**Tuning the density of states near the Fermi level of CuO (zinc blende) by share of O replaced by N**

We determine the share of O replaced by N at which the density of states near the Fermi level of CuO (zinc blende) reaches 0.990 states/eV per atom, within 0.009 states/eV per atom, using revPBE calculations in GPAW 26.7.0. Prior to these calculations, the structures were relaxed with r2SCAN. Calculations are available only at 0, 6.25, 12.5 and 25 %.

At 6.25 %, the first calculation yields 1.008 states/eV per atom. The value is too high. One run cannot indicate the direction, so we add a second run at 12.5 %, which gives 0.985 states/eV per atom. This result lies within the tolerance, which ends the search after two runs. Interpolation between the runs places the exact value of 0.990 states/eV per atom at about 11.14 %.